### Adjustment of biaxial strain in the (110) plane to reach a target density in BP (zinc blende)

The question considered here is the biaxial strain in the (110) plane at which BP (zinc blende) attains a density of 2.93 g/cm³, with a tolerance of 0.01 g/cm³. Calculations with MACE-MPA-0, carried out in MACE, are used to answer it. Calculations are available only at -2.4, -1.2, 0, +1.2 and +2.4 %.

The first run, at 0 %, gives 2.99 g/cm³.

Because stretching a crystal usually lowers its density, a value that is too high points to +1.2 % as the next setting. This run gives 2.93 g/cm³. This is within the tolerance of the target, and the search ends here.